Which of 13 crystals that contain boron gives a minimum direct gap of 1.037 eV? We accept results within 0.100 eV. Calculations use HSE06 in VASP, one candidate at a time. Structure relaxation was done separately, with r2SCAN. The table below gives the known mean atomic mass of each candidate.

| candidate | mean atomic mass (u) |
|---|---|
| AlGaBP3 (P3m1) | 33.4 |
| AlB2N3 (Imm2) | 15.1 |
| Al2BP3 (P3m1) | 26.3 |
| In2BP3 (I-4m2) | 55.6 |
| BP (zinc blende) | 20.9 |
| YScB2S6 (R-3) | 34.8 |
| B2SeC (I-42d) | 28.2 |
| B5Sb2AsP2 (R3m) | 43.4 |
| AlBAs2 (P3m1) | 46.9 |
| AlBP2 (R3m) | 24.9 |
| GaInBN3 (Imm2) | 39.6 |
| B4PN3 (Pm) | 14.5 |
| Ga2BP3 (I-4m2) | 40.5 |

We pick candidates using earlier results for crystals that contain boron. In that group, a higher mean atomic mass mostly means a smaller minimum direct gap.

The first candidate is Ga2BP3. Its minimum direct gap comes out as 1.475 eV.

Since the value is too high, we look for a higher mean atomic mass. AlBAs2 has 46.9 u. It gives 1.031 eV.

This crystal meets the target of 1.037 eV within the tolerance. We stop here, after two runs.